The task was to identify which of 14 crystals that contain tellurium has a minimum direct gap of 0.25 eV within 0.05 eV. The minimum direct gap was computed successively for individual candidates with PBEsol in Quantum ESPRESSO.

Earlier calculations provide the formation energy for all candidates, as summarised below.

```
candidate    structure  formation energy (eV/atom)
Zn3Hg2Te5        I-4m2                     -0.2700
Zn10TeSe8S          Cm                     -0.6389
BiSbTe2S            Pm                     -0.1862
MgHgTe2            R3m                     -0.4619
Ca4Te3S          Pm-3m                     -1.7191
Zn4TeSeS2           Cm                     -0.6250
Zn5TeSeS3         Imm2                     -0.6713
Be2Cd4Te5Se       Pmm2                     -0.3458
Li5GaTeN2       P4/mmm                     -0.5039
Cs2TeBr6         Fm-3m                     -1.2641
Cd5Te3Se2        I-4m2                     -0.4290
NaPTeSe            R3m                     -0.3236
MgZnCd3Te5          Cm                     -0.4565
Zn3Te2S           P3m1                     -0.4684
```

For crystals that contain tellurium, earlier results indicate that the minimum direct gap is mostly smaller where the formation energy is higher. The search made use of this relation.

The search started with Ca4Te3S, whose minimum direct gap comes out as 1.46 eV. As the result exceeds the target, we turned to a crystal with a higher formation energy, namely Zn5TeSeS3 (-0.6713 eV/atom), which yields 1.11 eV. Since the result is too high, BiSbTe2S, whose formation energy is higher at -0.1862 eV/atom, was calculated next, giving 0.27 eV. The result lies within the tolerance, and this crystal is therefore the one sought.